### Matching a target elastic constant C12 within crystals of the CsCl type that contain zinc

Problem: which of 11 crystals of the CsCl type that contain zinc has an elastic constant C12 of 103 GPa, within 5 GPa? The elastic constant C12 is calculated with PET-OMat-S in UPET, one candidate at a time. Known volumes per atom of the candidates, from earlier calculations, are listed below.

```
candidate  volume per atom (Å³)
ZnIr                      13.97
ZrZn                      18.63
ZnRh                      13.81
ZnNi                      12.02
TiZn                      15.57
YZn                       22.92
ZnCu                      12.96
LiZn                      14.70
HfZn                      17.99
ErZn                      22.10
LaZn                      26.57
```

Guide for the choice: in earlier results for crystals of the CsCl type that contain zinc, the elastic constant C12 is mostly lower where the volume per atom is larger.

Candidate one, ZnCu, has an elastic constant C12 of 111 GPa. To bring the value down, ZnRh is taken next, since its volume per atom is larger (13.81 Å³). The result is 138 GPa. Against the rule of thumb, ZnRh moved the value away from the target. The volume per atom alone does not decide, and the search goes on. Since the value is too high, the search moves to a larger volume per atom. The choice is ZrZn (18.63 Å³), which gives 93 GPa. From the last two results, a linear estimate points to a volume per atom of about 17.56 Å³. Of the remaining crystals, HfZn, at 17.99 Å³, is nearest. It gives 103 GPa. Result: HfZn has the sought value, 103 GPa, found after four runs.